This part of the data set looks for a crystal among 15 crystals that contain zirconium whose volume per atom is 17.156 Å³, to within 0.400 Å³. Candidates are calculated one after the other with MACE-MPA-0 in MACE 0.3.16.

Each candidate's mean atomic mass was already known, and these values are collected below.

\begin{tabular}{lrr}
\hline
candidate & structure & mean atomic mass (u) \\
\hline
Zr3TiO8 & I4/mmm & 37.46 \\
ZrSnC2 & P3m1 & 58.49 \\
Sr2ZrTiO6 & Pmm2 & 41.03 \\
ZrNb2V2N5 & Imm2 & 44.90 \\
Sr3Zr2HfO9 & P-3m1 & 51.19 \\
ZrTi2Pb3O9 & Pm & 63.50 \\
Zr6HfTaSi8 & Pm & 70.72 \\
ScZrAgHg5 & Amm2 & 155.88 \\
ZrGa3 & I4/mmm & 75.10 \\
ZrGeO3 & P4mm & 42.37 \\
BaCaZr2O6 & Amm2 & 45.59 \\
ZrCr2MoN4 & P3m1 & 43.40 \\
ZrCo6Si6 & P6/mmm & 47.18 \\
Zr2TiSiO8 & P-4m2 & 32.20 \\
ZrHf2S6 & Immm & 71.17 \\
\hline
\end{tabular}

Among crystals that contain zirconium, earlier results indicate that a higher mean atomic mass mostly goes with a larger volume per atom, so the search was steered by the mean atomic mass of each candidate.

1. Calculating Sr3Zr2HfO9 first yields a volume per atom of 14.583 Å³.
2. That result is too low, so the next candidate is a crystal with a higher mean atomic mass: ZrGa3, whose mean atomic mass is 75.10 u. It gives 17.386 Å³.

This crystal is the one that was looked for, and the search stopped here.